## A target longitudinal speed of sound sought across crystals that contain barium

Calculations with PET-OMat-S in UPET 0.3.1 are used to find, among 14 crystals that contain barium, one whose longitudinal speed of sound equals 3.28 km/s within 0.08 km/s. One candidate is calculated at a time.

Earlier calculations give the following values of mean nearest-neighbour distance for the candidates.

```
candidate             mean nearest-neighbour distance (Å)
BaZn2B2 (I4/mmm)                                     2.43
Ba2FeTeO6 (Fm-3m)                                    2.18
Ba2TiMoO6 (Fm-3m)                                    2.18
BaSrMg4 (P6_3mc)                                     3.41
BaSrAl2Pt2 (Pmm2)                                    2.82
Ba2SrSi6 (P-3m1)                                     2.72
BaSrMg4Sb4 (P2/m)                                    3.01
BaFeHgAs2 (I-4m2)                                    2.84
Ba2Cu3As2O2 (I4/mmm)                                 2.38
BaSi2 (P-3m1)                                        2.74
BaMg2Bi2 (P-3m1)                                     3.11
Ba2SnPbS4 (P2_1)                                     2.80
Ba3SrO4 (Pm-3m)                                      2.77
BaCaH4 (Pmn2_1)                                      2.41
```

The search draws on a tendency seen in earlier results for crystals that contain barium, where those with a larger mean nearest-neighbour distance mostly have a lower longitudinal speed of sound. For BaSi2, the first crystal calculated, the longitudinal speed of sound is 4.61 km/s. As the result exceeds the target, the next candidate should have a larger mean nearest-neighbour distance. BaMg2Bi2, with 3.11 Å, yields 3.17 km/s. A straight line through the last two results puts the target at a mean nearest-neighbour distance of about 3.08 Å. Of the remaining candidates, BaSrMg4Sb4 comes nearest (3.01 Å) and gives 4.05 km/s. The search closes here without a result. According to the results collected and the rule used to guide the search, a crystal meeting the aim would have a mean nearest-neighbour distance from 3.01 Å to 3.11 Å, and no untried candidate lies in this range. The closest approach, 3.17 km/s, belongs to BaMg2Bi2.